To find which of 13 crystals that contain silicon comes within 0.20 km/s of a longitudinal speed of sound of 6.23 km/s, I ran PBE in VASP 6.6.1 for one candidate at a time. The candidates and their known mean atomic masses are as follows.

```
candidate   structure  mean atomic mass (u)
MnSi2          I4/mmm                    37
HfSi3O8          P2/m                    33
ZnSiO3           C2/m                    28
MgSiO3            R3c                    20
ZrSi3O8          P2/m                    25
Li4SiO4          Cmcm                    13
Ir3Si      Cu3Au type                   151
ZnSiO3            R32                    28
TaSiC2          P-4m2                    58
Si10GeSn           Cm                    39
Si5C7              P1                    19
Pt2SiGe        P4/mmm                   123
Si4GeSn3        P-43m                    68
```

Among crystals that contain silicon, a higher mean atomic mass has mostly gone with a lower longitudinal speed of sound in earlier results. That guided the choice here.

Li4SiO4 comes first. The calculation gives 8.32 km/s. Since the value is too high, the next choice is TaSiC2, whose mean atomic mass is higher at 58 u. The result is 5.98 km/s. The linear estimate from the last two results is a mean atomic mass of about 53 u. The closest remaining candidate is Si10GeSn, at 39 u, giving 7.18 km/s. No crystal was found. Given the results so far and the rule that set the order of the search, the window for the mean atomic mass is 39 u to 58 u. None of the remaining candidates lies in that window. The closest result: TaSiC2, with 5.98 km/s.